Among 15 crystals that contain magnesium, a crystal is sought whose formation energy is -2.654 eV/atom, within 0.090 eV/atom. Each candidate is calculated in turn with MACE-MPA-0, using MACE. The mean nearest-neighbour distance of every candidate is known from previous calculations and is tabulated as follows.

| candidate | structure | mean nearest-neighbour distance (Å) |
|---|---|---|
| Sr2MgOsO6 | Fm-3m | 2.1258 |
| Mg4SiGeSn2O12 | R3 | 1.9332 |
| MgZn7O8 | Pm | 2.0003 |
| MgZn5Te6 | Cm | 2.6948 |
| MgSi2SnO7 | C2 | 1.7162 |
| MgSb2O6 | P4_2/mnm | 2.0096 |
| Sr2Li2Mg2O5 | P-3m1 | 2.2376 |
| Mg3Te2Se | Imm2 | 2.6710 |
| MgMnTe2 | P-4m2 | 2.7851 |
| LiMg2Zn | Heusler | 2.8604 |
| MgCd4S5 | R3m | 2.5400 |
| Mg3B2O6 | Pnnm | 1.5796 |
| MgNiSb | half-Heusler | 2.6438 |
| Li2MgPbAsPO8 | P3 | 1.7982 |
| Mg3Zn5O8 | Pm | 1.9688 |

The choice is guided by earlier results for crystals that contain magnesium: in these, a larger mean nearest-neighbour distance mostly accompanies a higher formation energy.

Starting with Mg4SiGeSn2O12, the result is -2.332 eV/atom. Since the result is too high, Li2MgPbAsPO8 is chosen next for its smaller mean nearest-neighbour distance of 1.7982 Å. The result is -2.177 eV/atom. The result for Li2MgPbAsPO8 moved away from the target, contrary to the rule of thumb. The mean nearest-neighbour distance therefore does not decide the matter alone. The search continues. As the value is above the target, Mg3B2O6 is tried next, having a smaller mean nearest-neighbour distance (1.5796 Å). It yields -2.804 eV/atom. A linear estimate places the target at a mean nearest-neighbour distance of about 1.6319 Å. Among the remaining candidates, MgSi2SnO7 is nearest with 1.7162 Å, and its result is -2.643 eV/atom. This crystal fulfils the requirement. No further candidates are examined.